Goal: a density of 9.86 g/cm³ for ZrHfCN (Cm), within 0.02 g/cm³, by adjusting the biaxial strain in the (010) plane. All runs use r2SCAN in VASP 6.6.1. Runs are possible at 0, +1, +2 and +3 %, and at no settings outside this list.

The run at 0 % comes first and gives 10.01 g/cm³.
At this point the result was too high. It is known that stretching a crystal usually lowers its density, so the next run used +1 % and gave 9.86 g/cm³.
That is within the tolerance, so the search stops here.